Screening crystals that contain zinc for a target formation energy

This search covers 10 crystals that contain zinc. The target formation energy is -0.37 eV/atom, with a tolerance of 0.03 eV/atom. One candidate at a time is calculated with LDA, using VASP. For each candidate, earlier calculations provide the mean nearest-neighbour distance. The table collects these values.

```
candidate	mean nearest-neighbour distance (Å)
Zn3TeSeS (Imm2)	2.407
MgZn4HgS6 (R3m)	2.322
ZnCdSb3I (Cc)	2.670
TmZn (CsCl type)	2.982
ZnSnN2 (R3m)	2.021
MgZnCdO3 (Cm)	1.982
ZnAu3 (R-3m)	2.705
Zn2Cd2Te3Se (R3m)	2.608
Mg3Zn2CdSe6 (P3m1)	2.486
MgZnCd4Se5S (Pm)	2.496
```

Within crystals that contain zinc, crystals with a larger mean nearest-neighbour distance mostly show a higher formation energy. This comes from earlier results. It guides which candidate we try.

1. First, ZnCdSb3I is calculated. Its formation energy is -0.19 eV/atom.
2. Since the result is too high, the next candidate has a smaller mean nearest-neighbour distance. It is Zn2Cd2Te3Se, whose mean nearest-neighbour distance is 2.608 Å. The calculation gives -0.36 eV/atom.

The search is complete. Zn2Cd2Te3Se reaches -0.36 eV/atom, within the tolerance.